We seek the strain along [001] under uniaxial stress at which NbVNi6 (C2/m) has a uniaxial stress of -1.530 GPa, to within 0.300 GPa. The answer comes from vdW-DF-C09 calculations run in SIESTA. No settings other than -2, -1, +1 and +2 % can be run.

The first setting tried is +2 %. It gives 3.532 GPa.

So far the value is too high. The relevant fact is that more stretching needs more tensile stress. Accordingly, -1 % is tried next. Its result is -1.554 GPa.

This lies within the tolerance of the target, and the search ends.